The target is a uniaxial stress of -5.60 GPa ± 0.60 GPa for TiSiC2 (R3m). The strain along [0001] under uniaxial stress is varied, and each setting is evaluated with PET-OMat-S in UPET 0.3.1. The runs are restricted to the settings -2, -1, +1 and +2 %.

The first run, at +2 %, gave 6.43 GPa. As the result is too high and more stretching needs more tensile stress, the search was moved accordingly. With +1 %, 3.30 GPa was obtained.

A linear estimate from the last two results places the target near -1.8 %. The closest available setting is -2 %, which gave -5.84 GPa. With this result inside the tolerance, the search was concluded after three runs.